Finding the share of Ge replaced by Pb that gives GeO2 (rutile) a chosen lattice parameter c

The lattice parameter c of GeO2 (rutile) is to be brought to 2.88 Å, within 0.01 Å, by choosing the share of Ge replaced by Pb. PET-OMAD-S calculations in UPET 0.3.1 are used. Calculations are available only at 0, 6.25, 12.5 and 25 %.

The first run is made at 12.5 %. The result is 2.95 Å. This is too high. One run does not show which way to go. A second run is made at 6.25 %. It gives 2.92 Å. The last step went the right way but not far enough. The next run is at 0 %, further on. It gives 2.88 Å. This is close enough to the target. The search took three runs in all.

A full list of the runs follows. The table keeps the order in which they were made.

| share replaced (%) | c (Å) |
|---|---|
| 12.5 | 2.95 |
| 6.25 | 2.92 |
| 0 | 2.88 |